**Finding the strain along [010] under uniaxial stress that gives Cu6SiSn (Pmm2) a chosen volume per atom**

Target: a volume per atom of 12.840 Å³ for Cu6SiSn (Pmm2), within 0.006 Å³. The setting to vary is the strain along [010] under uniaxial stress. All runs use PBEsol in VASP. Settings are fixed in advance. They are -1.2, 0, +1.2 and +2.4 %, and runs are possible at these only.

The first run is at -1.2 %. It gives 12.708 Å³. The value so far is too low. It is known that stretching a crystal usually gives it more volume. The next setting is therefore +1.2 %. It gives 12.795 Å³. A linear estimate from the last two runs points to about +2.4 %. The closest setting that can be used is +2.4 %. The result there is 12.838 Å³. The target is met. The search ends here, after three runs.